MnHgSeS (P3m1) with the pressure varied to match a required lattice parameter a

The exercise asked at which pressure the lattice parameter a of MnHgSeS (P3m1) reached 4.207 Å, within 0.003 Å. Calculations with PET-OMat-S in UPET 0.3.1 were used to answer it. Runs could be carried out only at 0, 0.5, 1 and 2 GPa, so the search was restricted to these settings.

At 0 GPa, the first calculation gave 4.221 Å.

At this stage the value was too high. It is known that pressure usually shortens the lattice parameters. The search therefore continued with 1 GPa, and the result was 4.192 Å.

Treating the last two results as lying on a straight line gave an estimate of about 0.48 GPa, so the next run was made at 0.5 GPa, yielding 4.206 Å.

The value was within the tolerance of the target, which ended the search.

The runs, in the order in which they were made, were as follows.

```
pressure (GPa)  a (Å)
0               4.221
1               4.192
0.5             4.206
```